Which of the crystals of four elements has the effective electron mass we are after?

Which of 15 crystals of four elements has an effective electron mass of 0.532 mₑ, to within 0.050 mₑ? We calculate the effective electron mass for one candidate at a time, using PBEsol in Quantum ESPRESSO. Earlier calculations provide the following values of the minimum direct gap for the candidates.

| candidate | structure | minimum direct gap (eV) |
|---|---|---|
| Al2GaInN4 | R3m | 1.016 |
| KBa2BrO6 | Fm-3m | 1.473 |
| SrLi2SiO4 | P3_121 | 4.943 |
| ZnCd3Se2S2 | Cm | 0.834 |
| Al2GaSb2P | Imm2 | 0.512 |
| ZnCd2Te2Se | P3m1 | 0.317 |
| Sc4ZnAs4S | R3m | 1.112 |
| Cs2GePbO4 | C2 | 2.567 |
| Mg2Cd2HgTe5 | R3m | 0.460 |
| ScInCu2O4 | P-3m1 | 1.155 |
| MgAg2C2O6 | R-3 | 1.594 |
| Al2Ga2B3As7 | I-4m2 | 0.556 |
| BaGa2Si2O8 | P-3 | 4.319 |
| Cs2Pb2BrCl5 | Cmmm | 1.900 |
| Ba2SrTi3O9 | Cmmm | 1.962 |

Among crystals of four elements, a larger minimum direct gap has mostly gone with a larger effective electron mass in earlier results, and this helps us decide what to try next.

First, Mg2Cd2HgTe5: the calculation gives 0.056 mₑ. The result is below the target, so the next candidate should have a larger minimum direct gap. We choose ScInCu2O4, with 1.155 eV, and get 0.498 mₑ. That falls within the tolerance, so the search among the crystals is complete.